So here's the problem: for VMoGe4 (Cmme), what share of Ge replaced by Si gives a density of 8.1 g/cm³, to within 0.1 g/cm³? We'll work it out with r2SCAN calculations in the unnamed plane-wave code. Runs exist for 0, 25, 50, 87.5 and 100 %. Those are the only settings we can pick from.

Starting at 100 %, the result is 5.5 g/cm³. So the opening run was at the edge of the range, and it gave too low a value. There is no room to go further out, which means every remaining candidate is on one side. We take 50 % next and get 7.0 g/cm³. A linear estimate from the last two points puts the target near 13 %. So we go to 25 %, the closest available setting, and get 7.6 g/cm³. If we draw a straight line through the last two runs, it reaches the target at about 4 %. The nearest setting we can use is 0 %, and that gives 8.2 g/cm³. Since this is within the tolerance of the target value, there is no need for another run.